Question: at which biaxial strain in the (0001) plane does the maximum zone-centre phonon frequency without LO shift of BaAlSi (P-6m2) reach 426 cm⁻¹, within 1 cm⁻¹? We answer this with PBEsol calculations in Quantum ESPRESSO. Runs are only possible at -1.5, -1, -0.5 and 0 %.

The first run, at 0 %, gives 417 cm⁻¹. Run one sat at the edge of the available settings. The value it gave was too low. So the search can only move one way from here. Next up is -1 %, which gives 435 cm⁻¹. A linear estimate from the last two points puts the target near -0.50 %. We run -0.5 %, the closest setting. It gives 426 cm⁻¹. That is close enough to 426 cm⁻¹. We stop after three runs.